The question: which of 16 crystals that contain boron has a volume per atom of 6.64 Å³, within 0.50 Å³? The volume per atom is calculated with PET-OMAD-S in UPET, one candidate at a time. We already know the mean atomic mass of every candidate. It is listed below:

| candidate | mean atomic mass (u) |
|---|---|
| HfTi2B6 (R-3m) | 38 |
| MoB (Cmcm) | 53 |
| Ir2B3 (C2/m) | 83 |
| Ti3Ta3Si2B (P-62m) | 84 |
| AlB2N3 (R32) | 15 |
| AlGaIn5BP8 (Pm) | 58 |
| B7PN6 (I-4m2) | 14 |
| Al2Ga3BN6 (Cm) | 30 |
| Cr5B3 (I4/mcm) | 37 |
| AlB3N4 (Cm) | 14 |
| Sc4AlInBN7 (Cm) | 31 |
| Zr2TiB6 (R-3m) | 33 |
| Hf3TiB8 (P6/mmm) | 56 |
| Al3B5C (Amm2) | 16 |
| VZn2BAs4 (I-4) | 62 |
| SrZrB4C4 (P4/m) | 27 |

Earlier results on crystals that contain boron help here. Where the mean atomic mass is higher, the volume per atom is mostly larger. The next candidate is chosen on this basis.

Starting with Ir2B3, we obtain 9.85 Å³.

Too high. The next choice is AlGaIn5BP8, whose mean atomic mass is lower, at 58 u. Its result is 22.07 Å³.

AlGaIn5BP8 did not behave as the rule of thumb predicts. Its result is further from the target. The mean atomic mass is only part of the picture. We are above the target. We pick a crystal with a lower mean atomic mass. That is B7PN6, with 14 u, and it gives 6.52 Å³.

This crystal is the one sought. The search took three runs.